Among 15 titanium-doped crystals, one with a maximum gap near the Fermi level of 3.4 eV (tolerance 0.1 eV) is sought. Candidates are calculated one after the other with r2SCAN+D3(BJ) in the unnamed plane-wave code. Earlier calculations provide the distance to the site's neighbours for every candidate, as summarised below.

```
candidate     crystal structure                      defect  mean distance to neighbours (Å)
ZrSnS4                    P-3m1  Ti-doped, cell of 24 atoms                            2.460
Sb2TeSe2                    R3m  Ti-doped, cell of 35 atoms                            2.758
Y3Al2GaIn2N8                 Cm  Ti-doped, cell of 32 atoms                            2.174
In2Si2O7                   C2/m  Ti-doped, cell of 44 atoms                            2.076
LaYNb2O8                     C2  Ti-doped, cell of 24 atoms                            1.856
SrZrTeO6                   P312  Ti-doped, cell of 54 atoms                            1.976
NbS3                        P-1  Ti-doped, cell of 32 atoms                            2.539
Cu2ZnSnS4                   I-4  Ti-doped, cell of 40 atoms                            2.310
ZnTe                zinc blende  Ti-doped, cell of 32 atoms                            2.744
HfSe2                 CdI2 type  Ti-doped, cell of 27 atoms                            2.586
YSc2In2N5                   R3m  Ti-doped, cell of 40 atoms                            2.221
K3TaO8                    I-42m  Ti-doped, cell of 48 atoms                            1.991
ZnCuAgSnTe4                 I-4  Ti-doped, cell of 32 atoms                            2.635
InBi3Se6                     Cm  Ti-doped, cell of 30 atoms                            2.679
Ba2LaTaO6                   R-3  Ti-doped, cell of 40 atoms                            1.974
```

The choice of candidates is guided by earlier results for titanium-doped crystals, in which a larger distance to the site's neighbours mostly came with a smaller maximum gap near the Fermi level.

The first candidate is Ti-doped HfSe2, and its maximum gap near the Fermi level comes out as 0.6 eV. This is too low, so a crystal with a smaller distance to the site's neighbours is next: Ti-doped SrZrTeO6, whose distance to the site's neighbours is 1.976 Å. It gives 3.3 eV. It matches the target of 3.4 eV within the tolerance, and the search stops after two runs.